Our task is to find the pressure at which GaInSbAs (C2/m) has a lattice parameter a of 5.89 Å, within 0.01 Å. We shall do this by running PET-OMAD-S calculations in UPET 0.3.1. You cannot pick any setting you like, though. A run can be carried out at 0, 2, 4 and 6 GPa only.

Our first calculation is at 2 GPa. The result is 5.94 Å.

With the value currently too high, we can use the fact that pressure usually shortens the lattice parameters. This points us to 6 GPa, which gives 5.85 Å.

A linear estimate from the last two runs points to about 4.2 GPa. The nearest setting we can use is 4 GPa, and it gives 5.89 Å.

That is close enough to the target of 5.89 Å, and we can stop.